Calculations with rVV10, performed in the unnamed plane-wave code, are used to find the biaxial strain in the (001) plane at which WMoO6 (Pm) has a mean nearest-neighbour distance of 1.788 Å, allowing a deviation of 0.001 Å. Calculations are available only at the settings -3, -1.5, 0, +1.5 and +3 %.

The search begins at 0 %, where the result is 1.791 Å. The value so far is too high. Since stretching a crystal usually moves its atoms apart, the next run used −1.5 %, which gave 1.788 Å. This meets the target of 1.788 Å within the tolerance, and the search concludes after two runs.